For SrSnO3 (Imma), the aim was to find the share of O replaced by P at which the gap between filled and empty levels came to 1.897 eV, to within 0.100 eV. This was done by calculations with PBEsol, using the unnamed code. Calculations could be performed at 0, 2.78, 4.17 and 16.67 %, and at these settings alone.

A first run was made at 2.78 %. It gave 0.466 eV.

The value was too low. Since one run alone did not indicate the direction, a second one followed at 16.67 %, giving 0.000 eV.

Going the other way, to 0 %, gave 1.906 eV, since the last step had led away from the target.

It fell within the tolerance, so the search stopped at this point.

An interpolation between the runs placed a value of exactly 1.897 eV at about 0.02 %.